**Mean nearest-neighbour distance of MgGeN2 (Pna2_1) as a function of share of Ge replaced by Si**

At which share of Ge replaced by Si does MgGeN2 (Pna2_1) reach a mean nearest-neighbour distance of 1.832 Å, within 0.004 Å? Runs with SevenNet-l3i5+D3(BJ) in SevenNet 0.13.0 answer this. Runs are possible only at 0, 25, 50, 75 and 100 %.

Starting at 50 %: 1.842 Å. Above target. One run does not show which way to go, so 100 % is tried next: 1.824 Å. Drawing a line through the last two results gives about 78 %. At 75 % the result is 1.833 Å. This result is close enough to 1.832 Å, and the search ends.